At which biaxial strain in the (111) plane does the volume per atom of Cu3Pd (Cu3Au type) reach 12.48 Å³, within 0.02 Å³? We answer this with a series of WC calculations in GPAW. Only the settings -1, 0, +1 and +2 % were available for the calculations, and any answer must be drawn from them.

A first calculation at −1 % gives 12.20 Å³. The value so far was too low. Because stretching a crystal usually gives it more volume, the next run used 0 %, which gave 12.34 Å³. Following a linear estimate of about +1.0 % from the last two runs, we take the closest available setting, +1 %, which gives 12.48 Å³. That is close enough to the target of 12.48 Å³, and the search is complete after three runs.